**A search over the share of Si replaced by Sn for a target volume per atom of SiO2 (rutile)**

For SiO2 (rutile), I determine with PBEsol calculations in GPAW the share of Si replaced by Sn at which the volume per atom comes to 10.902 Å³ within 0.200 Å³. I could only run calculations at 0, 25, 50, 75 and 100 %, so the answer is restricted to these settings.

I begin at 50 %, where I find 10.033 Å³.

Since the result is too low and one run does not indicate the direction, I add a run at 0 %, which gives 7.955 Å³.

A straight line through the last two runs reaches the target at about 71 %. The nearest available setting is 75 %, which gives 11.033 Å³.

The result agrees with 10.902 Å³ within the tolerance, which concluded the search. In total I made three runs.

All calculations described above appear in the following table, in the order they were made.

```json
[
  {"share replaced (%)": 50, "volume per atom (Å³)": 10.033},
  {"share replaced (%)": 0, "volume per atom (Å³)": 7.955},
  {"share replaced (%)": 75, "volume per atom (Å³)": 11.033}
]
```